Calculations with PET-OMat-S+D3(BJ) in UPET 0.3.1 are used to find out at which share of Bi replaced by As the volume per atom of Bi4Te3 (C2/m) equals 30.25 Å³, within 0.40 Å³. Only the following settings are available for runs: 0, 37.5, 62.5, 75 and 100 %.

At 0 %, the starting point, the result is 33.85 Å³. The result at the extreme setting exceeds the target, which leaves settings on a single side. Of these, 37.5 % is the next to run, and it returns 30.53 Å³. That is within the tolerance, and the search is complete.